Which strain along [100] under uniaxial stress brings the density of ZrHf2NbO8 (Pmm2) to 8.276 g/cm³, within 0.004 g/cm³? PBE calculations in Quantum ESPRESSO give the answer. Settings are limited to -1.5, -0.75, 0, +0.75 and +1.5 %.

The first run, at 0 %, gives 8.255 g/cm³.

Stretching a crystal usually lowers its density. With the current value too low, the next setting is -0.75 %, which yields 8.274 g/cm³. The target, 8.276 g/cm³, is reached within tolerance, so the search ends here after two runs.